# Target minimum direct gap among crystals that contain selenium

Using PBE in Elk, we look through 16 crystals that contain selenium one by one for a minimum direct gap of 1.803 eV, within 0.080 eV. The crystal structures were relaxed beforehand with PBE+D3(BJ).

We already have the mean atomic mass for all the candidates. It is given in the table below.

| candidate | mean atomic mass (u) |
|---|---|
| WSeS (R3m) | 98 |
| MoSe2 (P6_3/mmc) | 85 |
| WMoSe2S2 (P3m1) | 84 |
| Al2SeS (P-6m2) | 41 |
| HfSe2 (CdI2 type) | 112 |
| GaIn3Se2S2 (P3m1) | 80 |
| WSeS (P-3m1) | 98 |
| Bi2Se3 (R-3m) | 131 |
| MoSeS (P-3m1) | 69 |
| SnSe2 (CdI2 type) | 92 |
| GaInSe2 (R3m) | 86 |
| Al4Se3S (P3m1) | 47 |
| InSe (P-6m2) | 97 |
| InSe (R3m) | 97 |
| Sn2Se3S (Pm) | 84 |
| SiSe2 (Ibam) | 62 |

For crystals that contain selenium, previous results suggest that the minimum direct gap is usually smaller when the mean atomic mass is higher. This steers the search.

We start with GaInSe2, which gives 0.334 eV. Too low, then, so we look for a lower mean atomic mass and pick Al2SeS (41 u). The result is 2.340 eV. The linear estimate from the last two results is a mean atomic mass of about 53 u. The closest remaining candidate is Al4Se3S, at 47 u, which gives 2.228 eV. From a straight line through the last two results, the mean atomic mass we want is about 70 u. The nearest remaining candidate is MoSeS (69 u), giving 1.586 eV. The last two results, taken on a straight line, reach the target at a mean atomic mass of approximately 62 u. The candidate closest to this value is SiSe2 (62 u), for which the result is 1.749 eV. This crystal is the one sought, which ends the search after five runs.